## Searching crystals that contain titanium for a given Young's modulus

This search looks for a crystal with a Young's modulus of 347 GPa, within 9 GPa, among 12 crystals that contain titanium. The Young's modulus is calculated with PET-OMAD-S in UPET, one candidate at a time.

Earlier calculations provide the starting data. The table lists the formation energy for each candidate.

| candidate | structure | formation energy (eV/atom) |
|---|---|---|
| ZrTiVN3 | I4mm | -1.6254 |
| Zr2TiNbSi8 | Amm2 | -0.6803 |
| ZrHf2TiN4 | P2/m | -1.9278 |
| TiTa2WSi4 | Pmm2 | -0.3547 |
| Hf2TiMoN4 | R3m | -1.5087 |
| HfTi3N2 | Amm2 | -1.4441 |
| TiNbAl4CuRu | P-4m2 | -0.3056 |
| Ti2CuRu | P4mm | -0.2179 |
| Zr2Ti2C3N | R-3m | -1.1559 |
| TiTaW2 | Pmmm | -0.0158 |
| TiPtSiGe | Pm | -0.5850 |
| Ti6Ta5NbAl12 | I4/mmm | -0.3202 |

In earlier results for crystals that contain titanium, the formation energy and the Young's modulus mostly move in opposite directions. Candidates with a higher formation energy are therefore expected to have a lower Young's modulus. This guides the choice.

The search begins with TiTaW2, which gives a Young's modulus of 133 GPa. The target is higher than this result. The next choice is HfTi3N2, whose formation energy is lower, at -1.4441 eV/atom. It gives 304 GPa. The last two results define a straight line in formation energy. This line meets the target near -1.8033 eV/atom. ZrHf2TiN4 is nearest to that, at -1.9278 eV/atom, and gives 365 GPa. A linear estimate from the last two results points to a formation energy of about -1.7851 eV/atom. The closest remaining candidate is ZrTiVN3, with -1.6254 eV/atom. Its result is 346 GPa. Its result matches the target of 347 GPa within the tolerance. This crystal is the one sought.